Which of 10 crystals that contain mercury has an elastic constant C13 of 35.60 GPa, within 0.60 GPa? We calculate the elastic constant C13 one candidate at a time with Stillinger-Weber in LAMMPS.

The table below lists the volume per atom for each candidate, taken from earlier calculations.

| candidate | structure | volume per atom (Å³) |
|---|---|---|
| Hg3Te2S | P3m1 | 30.5 |
| Zn3HgSe4 | P-4m2 | 24.0 |
| Hg3TeSe2 | P6_3mc | 29.9 |
| Zn2Hg3Se2S3 | R3m | 24.2 |
| HgCdSe2 | P6_3mc | 27.9 |
| Zn3Hg3Se2S4 | P3m1 | 23.4 |
| Hg6TeSe4S | P3m1 | 28.4 |
| Hg7Se2S5 | R3m | 25.9 |
| Zn4Hg2Te3Se3 | P3m1 | 27.0 |
| Cd4Hg2Se3S3 | P3m1 | 26.3 |

Among crystals that contain mercury, a larger volume per atom has mostly gone with a lower elastic constant C13 in earlier results, and this guides which candidate we try.

The calculation for Zn3Hg3Se2S4, our first candidate, gives an elastic constant C13 of 52.55 GPa. The last value is too high. A larger volume per atom points to Hg3Te2S, at 30.5 Å³, which gives 35.51 GPa. This is the crystal we were looking for, so the search ends here.